Finding the thickness of a film with (110) faces that gives NaCl (rock salt) a chosen mean nearest-neighbour distance

At what thickness of a film with (110) faces does the mean nearest-neighbour distance of NaCl (rock salt) reach 2.71 Å, within 0.01 Å? Calculations with PBEsol in VASP answer this. Calculations can be done for 4, 7.9, 11.9 and 15.8 Å and for no other setting.

Start at 4 Å. This gives 2.64 Å. The result is too low, and the first run sat at the edge of the range. So only one direction is left. Running 11.9 Å gives 2.74 Å.

The target lies between the results at 4 Å and 11.9 Å. So we try 7.9 Å, between them. It gives 2.71 Å. Close enough to the target of 2.71 Å. The search ends after three runs.